Here's a search through 13 crystals of space group R3 for a band gap of 5.11 eV (tolerance 0.20 eV). Each band gap is a TPSS calculation in VASP 6.6.1, done one candidate at a time. The atomic positions and cells were relaxed with PBEsol first, and the calculations here were run on those structures. These are the candidates, along with their mean atomic mass, which is already known:

| candidate | mean atomic mass (u) |
|---|---|
| Co3RuSi4 | 48.78 |
| FePt3Si4 | 94.18 |
| FeRuBi2O6 | 67.09 |
| Al3GaO6 | 24.67 |
| SrSnSb | 109.36 |
| YAl3O6 | 26.58 |
| ScAl2InO6 | 30.97 |
| LiNbO3 | 29.57 |
| SrTiFe2O6 | 34.32 |
| Li2NbBiO6 | 41.18 |
| Co3IrSi4 | 60.17 |
| BaTiFe2O6 | 39.29 |
| Si3Ge3N8 | 29.59 |

Earlier results for crystals of space group R3 show that a higher mean atomic mass mostly goes with a smaller band gap, so that's a useful guide for picking the next candidate.

Starting with Co3RuSi4, the calculated band gap is 0.00 eV.

Too low means going to a lower mean atomic mass. For YAl3O6 (mean atomic mass 26.58 u) the result is 5.20 eV.

This crystal fits 5.11 eV, which means the search is over after two runs.